Calculations with LDA in VASP 6.6.1 are used to determine the strain along [010] under uniaxial stress at which TiSi (Pnma) attains a volume per atom of 14.333 Å³, to within 0.009 Å³. Only the settings -1, 0, +1 and +2 % are open to calculation, which means that the value in question has to be located within this fixed set.

The first run, at 0 %, gives 14.209 Å³. It is known that stretching a crystal usually gives it more volume. With the current value too low, this fixes the side on which the search must continue, and the run with +1 % returned 14.268 Å³. On a linear estimate based on the last two runs the target lies at roughly +2.1 %. Of the settings available, +2 % comes closest, and there the result is 14.331 Å³. With this value inside the tolerance, the search comes to an end.